Selecting a crystal from the crystals that contain vanadium by its density

To find a crystal among 16 crystals that contain vanadium with a density of 5.475 g/cm³ (within 0.300 g/cm³), candidates were calculated one after another at the r2SCAN level using the unnamed code. The previously known mean atomic masses of the candidates are collected in the following table.

```
candidate   structure  mean atomic mass (u)
Ti2VC3          P-3m1                  30.5
VSi2             Cmcm                  35.7
VWN2             Imm2                  65.7
TiVGe           P-62m                  57.1
Nb4VC5           R-3m                  48.3
VSiGe          P4/nmm                  50.6
Ti3VSi2Ge2       Pmmm                  49.5
VC          rock salt                  31.5
TaV            P4/mmm                 115.9
V2Ir3Ru3         R-3m                 122.7
TaNbVWO8         Imm2                  53.1
HfVNi4           Pmmn                  77.4
VMoSi2C4         P3m1                  31.4
VSb2           I4/mcm                  98.2
VFeRu2        Heusler                  77.2
VMoGe4           Cmmm                  72.9
```

For crystals that contain vanadium, earlier results indicate that the density is mostly higher where the mean atomic mass is higher. We use this to guide the choice.

We began with Nb4VC5, whose density comes out as 7.417 g/cm³. As the result is too high, Ti2VC3 was taken next because of its lower mean atomic mass, 30.5 u, and it gives 5.223 g/cm³. Since this lies within the tolerance, this crystal is the one that was looked for, and two runs were needed in all.